The question here is which biaxial strain in the (0001) plane brings the volume per atom of ZnS (wurtzite) to 20.386 Å³, with a tolerance of 0.060 Å³. The runs were done with PBE in VASP 6.6.1. Runs are possible only at the following settings: -2, -1, 0, +1 and +2 %.

The first run, at +1 %, gives 20.492 Å³.
Because stretching a crystal usually gives it more volume, a value that is too high calls for -1 % next. This run gives 19.916 Å³.
The target lies between the results at -1 % and +1 %, so we try 0 %, which lies between them. It gives 20.203 Å³.
No setting meets the target of 20.386 Å³. The neighbouring settings 0 % and +1 % give results on either side of it, but neither falls within the tolerance. The closer one is +1 %, with 20.492 Å³. A straight line between the two results reaches the target at about +0.6 %.